The aim is to find the strain along [110] under uniaxial stress at which the volume per atom of WMoN (I4_1md) equals 12.06 Å³ to within 0.01 Å³. I use PBE calculations carried out with CP2K. The settings available to me were -2, -1, 0, +1 and +2 %, and I have no results in between.

My first run, at 0 %, gives 12.14 Å³. At this point my result was too high. It is known that stretching a crystal usually gives it more volume, so the next setting I chose was -1 %, and it yielded 12.10 Å³. Drawing a straight line through the two most recent results, I place the target at about -2.0 %. The calculation at -2 %, the closest setting available, yields 12.06 Å³. This matches the target of 12.06 Å³ within the tolerance, so I stopped the search after three runs.